This search goes through 12 crystals of four elements, calculating one effective hole mass at a time with PBEsol in VASP, until one comes within 0.06 mₑ of 0.73 mₑ.

From earlier calculations, the candidates have the following values of band gap.

```
candidate,structure,band gap (eV)
LuCuIN,P3m1,1.2
MgAlGaO4,Imma,3.9
CsRbGe2Cl6,P4/mmm,0.6
Tl2Ge2I3Br3,Cm,0.6
LuYAl2O6,P2_1/c,2.8
Mg5TeSeS3,Cm,1.8
LiGaTeS,R3m,1.4
InTlTeS4,I-4,1.0
GaB2PN2,I-4m2,0.8
LaCuSO,P4/nmm,1.6
Ga8SbAs6P,Pmm2,0.3
Pb4TeSO10,Cm,1.3
```

The choice of candidate is guided by earlier results for crystals of four elements, in which a larger band gap mostly came with a larger effective hole mass. We begin with Mg5TeSeS3. Its effective hole mass comes out as 0.82 mₑ. Too high. The next choice is LaCuSO, with a smaller band gap of 1.6 eV, and it yields 0.72 mₑ. The search ends here, as this crystal matches what we were looking for.